Which of 13 crystals that contain phosphorus has a longitudinal speed of sound of 5.8 km/s, within 0.1 km/s? The longitudinal speed of sound is calculated with PET-OMat-S in UPET, one candidate at a time.

The following values of mean nearest-neighbour distance for the candidates come from earlier calculations.

| candidate | structure | mean nearest-neighbour distance (Å) |
|---|---|---|
| TaGaCd2P4 | Pmm2 | 2.42 |
| AlGa2In2P5 | I-4m2 | 2.43 |
| MnCrSbP | P3m1 | 2.47 |
| MgCuP | P6_3/mmc | 2.46 |
| AlIn6As2P5 | R3m | 2.56 |
| GaBAsP | Pmm2 | 2.16 |
| AlGa3P2N2 | P3m1 | 2.07 |
| Pt4Bi5P3 | R3 | 2.56 |
| Na3P | P6_3/mmc | 2.89 |
| In4BiSb2P | Pmm2 | 2.79 |
| Al2In3P5 | R3m | 2.45 |
| AlGa3InP5 | R3m | 2.40 |
| In3SbP2 | Imm2 | 2.63 |

Among crystals that contain phosphorus, a larger mean nearest-neighbour distance mostly goes with a lower longitudinal speed of sound, according to earlier results. The choice of candidate follows this.

Calculated first, AlGa3P2N2 gives a longitudinal speed of sound of 6.5 km/s. That lies above the target. Choosing a larger mean nearest-neighbour distance leads to GaBAsP, at 2.16 Å, which gives 6.4 km/s. Linear estimate from the last two results: a mean nearest-neighbour distance of about 2.70 Å. The closest remaining candidate is In3SbP2, at 2.63 Å, giving 4.1 km/s. That lies below the target. Choosing a smaller mean nearest-neighbour distance leads to AlGa3InP5, at 2.40 Å, which gives 5.8 km/s. AlGa3InP5 meets the target with 5.8 km/s, after four runs.